# Finding the biaxial strain in the (010) plane that gives FeNiPdPt (Pmmm) a set Fermi velocity

Target: a Fermi velocity of 2.96 ×10⁵ m/s for FeNiPdPt (Pmmm), within 0.01 ×10⁵ m/s. Calculations with BLYP in VASP 6.6.1 search over biaxial strain in the (010) plane. The geometries come from an earlier relaxation with PBE. Available settings for runs: -3.6, -2.4, -1.2 and 0 %, and none in between.

Run one: 0 %, with 3.01 ×10⁵ m/s. The first run used the extreme setting and gave a value that is too high, so only settings on one side remain. The next is -2.4 %, which gives 2.91 ×10⁵ m/s. The last two runs, joined by a straight line, point to about -1.2 %. -1.2 % is the closest available and gives 2.96 ×10⁵ m/s. That is close enough to 2.96 ×10⁵ m/s, within tolerance, so no further run is made.